Goal: among 12 crystals of space group P-3m1 that contain sulfur, one with a maximum zone-centre phonon frequency without LO shift of 344 cm⁻¹, within 4 cm⁻¹. Candidates run one by one with r2SCAN+rVV10 in the unnamed plane-wave code. The table gives the mean nearest-neighbour distance of each candidate, taken from earlier calculations.

```
candidate  mean nearest-neighbour distance (Å)
W2SeS3                                  2.4287
In2Ge2S5                                2.5292
NbSn3S8                                 2.5248
NbPt3S8                                 2.4043
Hf3NbS8                                 2.5081
Pt2SnS6                                 2.4474
TiSnS4                                  2.4970
NbSnS4                                  2.5214
HfSeS                                   2.6054
PtSnS4                                  2.4778
Ga2CuS4                                 2.2729
Nb2SnS6                                 2.5056
```

The choice is guided by earlier results for crystals of space group P-3m1 that contain sulfur: where the mean nearest-neighbour distance is larger, the maximum zone-centre phonon frequency without LO shift is mostly lower.

The first candidate, W2SeS3, gives 437 cm⁻¹. This is too high, so a crystal with a larger mean nearest-neighbour distance is taken next: HfSeS, whose mean nearest-neighbour distance is 2.6054 Å. It gives 324 cm⁻¹. The value lies below the target, and a candidate with a smaller mean nearest-neighbour distance is taken: In2Ge2S5 (2.5292 Å), which gives 327 cm⁻¹. The result is too low, so TiSnS4 follows, its mean nearest-neighbour distance smaller at 2.4970 Å. Result 379 cm⁻¹. The last two results, joined by a straight line, reach the target at a mean nearest-neighbour distance of approximately 2.5187 Å. The next candidate is therefore NbSnS4 (2.5214 Å), giving 383 cm⁻¹. The result for NbSnS4 goes the wrong way. Mean nearest-neighbour distance does not decide everything. Search goes on. To bring the result down, NbSn3S8 was tried, having a larger mean nearest-neighbour distance of 2.5248 Å. It gives 341 cm⁻¹. This crystal lies within tolerance of the target, and the search is complete.